We want the change in volume per atom of WSiO5 (I4mm) to be -5.9 %, within 0.4 %. The question is which pressure gives this. Calculations with PBEsol in VASP answer it. Calculations are available only at 5, 10, 15 and 20 GPa.

The first setting is 5 GPa. The value there is -3.0 %. The first run used a setting at one end of the range, and its value is too high. Only settings on one side remain. The next run uses 15 GPa. It gives -8.5 %. Draw a straight line through the last two results. It meets the target near 10.3 GPa. We run at 10 GPa, the closest setting. The result is -5.8 %. That is within the tolerance, and no further run is needed.